### Share of Te replaced by Se as a handle on the lattice parameter a of PtTe (R-3m)

The question here is which share of Te replaced by Se brings the lattice parameter a of PtTe (R-3m) to 3.889 Å, with a tolerance of 0.020 Å. The runs were done with rev-vdW-DF2 in VASP. The set of possible settings is limited to 0, 12.5, 62.5, 87.5 and 100 %.

The first run, at 62.5 %, gives 3.849 Å. We are below the target and cannot yet tell which way to move, so we run at 100 %. The result is 3.767 Å.

The result moved further from the target. Going the other way, to 0 %, gives 3.989 Å. Since the target falls between the runs at 0 % and 62.5 %, the next run is at 12.5 %, in between. The result is 3.960 Å. There is no setting that works here. The target of 3.889 Å falls between the results for 12.5 % and 62.5 %, two neighbouring settings, and both miss it by more than the tolerance. 62.5 % is nearer, at 3.849 Å. A straight-line estimate gives about 44 %.

For reference, here are all the runs in the order they were carried out.

| share replaced (%) | a (Å) |
|---|---|
| 62.5 | 3.849 |
| 100 | 3.767 |
| 0 | 3.989 |
| 12.5 | 3.960 |